### Band gap of LiI (rock salt) tuned by pressure

Aim of this series: the pressure giving LiI (rock salt) a band gap of 4.275 eV within 0.002 eV, found from runs with LDA in FLEUR MaX-R8.1. The crystal structures had been relaxed with PBE before these calculations. Runs were possible only at 0, 1, 2, 3 and 4 GPa.

The first run, at 1 GPa, gave 4.192 eV. Too low. With only one point the direction was not known, so a second run followed at 3 GPa, giving 4.282 eV. With the target between the values found at 1 GPa and 3 GPa, the next setting chosen was 2 GPa. It gave 4.276 eV. The result lay within the tolerance, so the search stopped there.